Target volume per atom of ZrHfN2 (Pmmn) and the corresponding biaxial strain in the (001) plane

Calculations with SevenNet-0 in SevenNet were used to find the biaxial strain in the (001) plane at which ZrHfN2 (Pmmn) attains a volume per atom of 11.731 Å³, within 0.030 Å³. Calculations can be performed only at the following settings: -2, -1, 0, +1 and +2 %.

The search was begun at 0 %, where 11.994 Å³ was obtained. The result up to this point was too high. This, together with the fact that stretching a crystal usually gives it more volume, led to −1 % being calculated next, and 11.871 Å³ was obtained.

By a linear estimate, the target is reached at about −2.1 %. The run at the nearest setting, −2 %, yielded 11.748 Å³. This lies within the tolerance, and the search was ended after three runs.